Candidates: 14 crystals that contain oxygen. Target maximum lasting d-shell moment: 4.885 μB, within 0.200 μB. Method: PBEsol+DMFT in w2dynamics 1.1.5 on the bands of Quantum ESPRESSO 7.5, one candidate at a time. Before these calculations, each structure was relaxed with HSE06. DMFT describes the paramagnet at 600 K.

Earlier calculations give the maximum instantaneous d-shell moment of each candidate:

| candidate | structure | max. instantaneous moment of a d shell (μB) |
|---|---|---|
| SrMnSO6 | P312 | 3.16 |
| MgTi2O5 | Cmcm | 1.17 |
| MgZrTiO5 | Cmc2_1 | 1.17 |
| SrCrO2 | P4/mmm | 3.89 |
| Ba2RuBO6 | Fm-3m | 2.60 |
| V2Zn2O7 | C2/m | 1.47 |
| MgMnW2O8 | P-1 | 4.82 |
| SrNiO2 | Cmcm | 1.87 |
| SrNbNO2 | P4mm | 1.45 |
| Sr2ScRuO6 | C2/m | 2.65 |
| Ba2LaRuO6 | P-1 | 2.70 |
| Ba2CuP2O8 | C2/m | 0.94 |
| MgNiO3 | R-3 | 1.17 |
| BiFeO3 | R3c | 4.71 |

Earlier results cover crystals that contain oxygen. In these, the maximum lasting d-shell moment is mostly larger where the maximum instantaneous d-shell moment is larger. The search uses this as a guide.

First up: SrNbNO2, with a calculated maximum lasting d-shell moment of 0.000 μB. The result falls short of the target. So the search moves to a larger maximum instantaneous d-shell moment, picking MgMnW2O8 (4.82 μB). The result is 4.802 μB. This is the crystal sought. The search ends after two runs.